The task is to find the pressure at which SiC (P6_3mc) has a mean nearest-neighbour distance of 1.8623 Å, to within 0.0010 Å. The calculations use Tersoff in LAMMPS. Only the following settings are available for runs: 0, 2.5, 5, 7.5 and 10 GPa.

A first calculation at 0 GPa yields 1.8876 Å. At this stage the value is too high. Physics helps with the next step: pressure usually brings the atoms closer together. We therefore choose 5 GPa, which gives 1.8742 Å. Drawing a straight line through the last two results, we expect the target near 9.4 GPa. We run at 10 GPa, the closest setting available, and obtain 1.8620 Å. We have reached the target of 1.8623 Å within the tolerance, which ends the search.